Finding the share of Mo replaced by Ta at which ReMo3 (P4/mmm) reaches a target lattice parameter c

Calculations with PBEsol in VASP are used to determine the share of Mo replaced by Ta at which the lattice parameter c of ReMo3 (P4/mmm) equals 3.124 Å, within a tolerance of 0.001 Å. The setup permits calculations at 0, 4.17, 8.33 and 16.67 %, and no other values can be chosen.

The first run, at 16.67 %, gives 3.131 Å.

An initial value above the target, obtained at the limit of the range, left settings on only one side to try. Next was 8.33 %: 3.124 Å.

Since this is within the tolerance, the search is complete.